## Search over pressure for a chosen minimum optical phonon frequency of Ba2LaTaO6 (C2/m)

The task is to find the pressure at which Ba2LaTaO6 (C2/m) has a minimum optical phonon frequency of 69.9 cm⁻¹, to within 0.6 cm⁻¹. I use PBEsol in the unnamed code for the runs. The workflow only runs at a fixed set of settings, so I can choose among 0, 2.5, 5 and 10 GPa and no other values.

Starting at 0 GPa, I get 64.8 cm⁻¹. Because the first run, at the end of the range, gave a value that was too low, I could only move in one direction. I chose 2.5 GPa and obtained 68.6 cm⁻¹. Moving the same way again, I run at 5 GPa, since the last step did not go far enough. The result is 71.6 cm⁻¹. Between the neighbouring settings 2.5 GPa and 5 GPa the result passes 69.9 cm⁻¹, but it lands within the tolerance at neither. The nearest result is 68.6 cm⁻¹, at 2.5 GPa. A straight-line estimate places the target at about 3.6 GPa.

I collect all of the runs in the following table, in the order in which they were made.

| pressure (GPa) | min. optical phonon at Γ (cm⁻¹) |
|---|---|
| 0 | 64.8 |
| 2.5 | 68.6 |
| 5 | 71.6 |